**Biaxial strain in the (001) plane as a means of adjusting the strain normal to the plane of Nb3Au2 (I4/mmm)**

The question was at which biaxial strain in the (001) plane the strain normal to the plane of Nb3Au2 (I4/mmm) comes to -0.881 %, within 0.090 %. We answered it with PET-OMAD-S calculations in UPET. Only the settings -1, -0.5, +0.5 and +1 % can be computed.

We started at -1 % and obtained 0.985 %. So far the result is too high. It is known that a crystal that is stretched in a plane usually gets thinner across it. The search therefore moves to -0.5 %. There the value is 0.476 %. A linear estimate from the last two runs places the target near +0.83 %. We used the nearest available setting, +1 %, and obtained -0.906 %. This lies within the tolerance of the target value. No further runs are needed.